Search over biaxial strain in the (001) plane for a target minimum direct gap of BaCaTi2O6 (Amm2)

The question addressed was at what biaxial strain in the (001) plane the minimum direct gap of BaCaTi2O6 (Amm2) would be 2.536 eV, with a tolerance of 0.006 eV. It was answered by a series of PBE calculations in SIESTA. Runs were possible only at the following settings: -1, 0, +1 and +2 %.

The initial setting was -1 %, for which 2.628 eV was obtained. Because the opening run sat at an extreme of the range and its result exceeded the target, the search continued from the one side left open. Setting 0 % was tried next and yielded 2.578 eV.

Drawing a straight line through the two most recent results gave an estimate of about +0.8 %. At +1 %, the nearest setting available, the value was 2.538 eV. This value satisfied the tolerance set for the target, and the search finished after three runs in total.